Selecting from crystals that contain silver a crystal with a wanted density

Which of these 10 crystals that contain silver reaches a density of 4.378 g/cm³, within 0.200 g/cm³? Candidates are calculated singly with PET-OMAD-S in UPET 0.3.1. The mean atomic mass of each candidate is already known:

| candidate | mean atomic mass (u) |
|---|---|
| InAg2 (R-3m) | 110 |
| AgSn (NiAs type) | 113 |
| Li2CuAgS2 (P-6m2) | 42 |
| Mg4Ni3AgSb4 (P-43m) | 72 |
| Zn7Ag (P-6m2) | 71 |
| LiTiAg2 (Heusler) | 68 |
| Sc4CuAg3 (Im-3m) | 71 |
| AgHgPS3 (Cc) | 73 |
| K4AgAuSbAs (Cm) | 82 |
| AgPt (Pmmm) | 151 |

Use the trend found earlier for crystals that contain silver: a higher mean atomic mass mostly means a higher density.

1. Candidate 1 is Zn7Ag, which gives 8.301 g/cm³.
2. This is too high, so a crystal with a lower mean atomic mass comes next: Li2CuAgS2, with a mean atomic mass of 42 u. It gives 4.413 g/cm³.

This crystal meets the tolerance and ends the search.